Using PBE+D3 in GPAW, we calculate the volume per atom of 12 crystals of space group R-3m one at a time until one reaches 32.4 Å³, within 0.7 Å³. The mean atomic mass is already known for every candidate and is listed below:

<table>
<tr><th>candidate</th><th>mean atomic mass (u)</th></tr>
<tr><td>GaP</td><td>50</td></tr>
<tr><td>Sb2Te3</td><td>125</td></tr>
<tr><td>ZnAu</td><td>131</td></tr>
<tr><td>GaAs</td><td>72</td></tr>
<tr><td>ZnCu</td><td>64</td></tr>
<tr><td>Sb2Se3</td><td>96</td></tr>
<tr><td>Bi2Se3</td><td>131</td></tr>
<tr><td>Mg2Ga3InO8</td><td>36</td></tr>
<tr><td>MgF2</td><td>21</td></tr>
<tr><td>Cu2S</td><td>53</td></tr>
<tr><td>Sb2TeSe2</td><td>106</td></tr>
<tr><td>CdCl2</td><td>61</td></tr>
</table>

Among crystals of space group R-3m, a higher mean atomic mass has mostly gone together with a larger volume per atom in earlier results. This trend, which we apply only within crystals of space group R-3m, guides our choice.

1. We start with Sb2TeSe2 and obtain a volume per atom of 28.7 Å³.
2. As this falls short, the next choice is Sb2Te3, whose mean atomic mass of 125 u is higher, and its result is 32.3 Å³.

We have therefore found the crystal in question and can stop here.